Sought is the biaxial strain in the (001) plane at which Ga2InAs2P (Imm2) has a minimum direct gap of 0.38 eV, within 0.01 eV. Calculations with LDA in SIESTA are used. Calculations can be carried out only at -3, -2, -1 and 0 %.

The first run, at 0 %, gives 0.30 eV. A result below the target was obtained at the very first setting, which lay at one end of the range. Only one direction was therefore left open, and -1 % was run next, giving 0.33 eV.

The linear estimate based on the last two runs is -2.7 %. Taking the nearest available setting, -3 %, yields 0.38 eV. Since the target is reached within the tolerance, the search is complete.